Calculations at the optB88-vdW level in CP2K 2026.2 were used to locate the pressure at which Rb2O (antifluorite) attains a band gap of 1.722 eV, to within 0.010 eV. Runs can be carried out only at 0, 0.5, 1, 1.5 and 2 GPa, with no intermediate settings.

At 0 GPa, the initial run returns 1.533 eV. With the first run placed at one end of the range of settings and its result too low, all remaining candidates lie on a single side. Among them, 1 GPa comes next, and it gives 1.636 eV. The linear estimate based on the last two runs is about 1.83 GPa, and the closest setting that can be used, 2 GPa, gives 1.729 eV. This value is within the tolerance, so the search ends after three runs.

The following table gathers the complete set of runs from the preceding discussion, ordered as they were made.

```
pressure (GPa),band gap (eV)
0,1.533
1,1.636
2,1.729
```